The band gap of SrF2 (fluorite) as a function of pressure

Using PBEsol in GPAW, we search for the pressure at which SrF2 (fluorite) has a band gap of 7.47 eV, to within 0.05 eV. Calculations are available only at 0, 5, 10, 15 and 20 GPa.

Starting at 0 GPa, we obtain 6.87 eV. At the extreme setting the first result was too low, which leaves settings on one side only. The next run, at 5 GPa, gave 7.20 eV. A straight line through the two most recent points meets the target near 9.1 GPa. The run at 10 GPa, the nearest possible setting, yields 7.46 eV. This result lies within the tolerance, which ends the search after three runs.